At what biaxial strain in the (010) plane does the band gap of SiGeN2O (P2_1) come to 3.70 eV, within 0.02 eV? Calculations with LDA in Quantum ESPRESSO 7.5 answer this. Structures had previously been relaxed with PBEsol. The computed data cover only the settings -1.5, -0.75, 0, +0.75 and +1.5 %.

The first run, at 0 %, gives 3.76 eV. The result exceeds the target, and a single run fixes no direction, so a trial at +1.5 % is made, giving 3.54 eV. A linear estimate places the target at about +0.41 %. The run at the nearest setting, +0.75 %, yields 3.67 eV. Neither 0 % nor +0.75 %, adjacent among the available settings, gives a result within the tolerance of the target value, although the target of 3.70 eV lies between them. The best available is +0.75 %, at 3.67 eV. The straight line joining the two results meets the target at about +0.50 %.